This search looks for the biaxial strain in the (001) plane at which the mean nearest-neighbour distance of BaCu2S2 (I4/mmm) comes to 2.5563 Å, within 0.0010 Å, using PBEsol in Quantum ESPRESSO. We can run calculations only at 0, +1, +2 and +3 %.

The search begins at +2 %, with a result of 2.5491 Å. The current result is too low, and stretching a crystal usually moves its atoms apart. The next run therefore uses +3 % and yields 2.5562 Å. The result matches the target of 2.5563 Å within the tolerance, and the search stops after two runs.